# Searching among crystals of space group Pnnm for a given band gap

The search concerns 8 crystals of space group Pnnm. The aim is to find one with a band gap of 3.354 eV ± 0.040 eV, calculating the candidates one at a time with HSE06 in VASP 6.6.1. Earlier calculations provide the following volume per atom for the candidates.

| candidate | volume per atom (Å³) |
|---|---|
| LaAuS2 | 25.747 |
| Ba2SO | 27.217 |
| Mg2C3 | 12.515 |
| LaAuSe2 | 28.785 |
| LaAuTe2 | 34.986 |
| LaAuO2 | 17.116 |
| CN | 6.079 |
| SiN | 12.428 |

In earlier results for crystals of space group Pnnm, the volume per atom and the band gap mostly move in opposite directions: a larger volume per atom comes with a smaller band gap. The search uses this.

1. The search starts with CN, which gives 5.374 eV.
2. To bring the value down, a candidate with a larger volume per atom is taken: Ba2SO, at 27.217 Å³. The result is 3.146 eV.
3. A straight line through the two most recent points reaches the target at a volume per atom of roughly 25.244 Å³. The nearest candidate left is LaAuS2, at 25.747 Å³, and its result is 2.435 eV.
4. LaAuS2 does not follow the expected trend, since its result lies further from the target. The volume per atom is not the only influence. The search is continued. Since the value is too low, the search moves to a smaller volume per atom. LaAuO2, with 17.116 Å³, gives 3.375 eV.

This is the crystal sought. The search ends after four runs.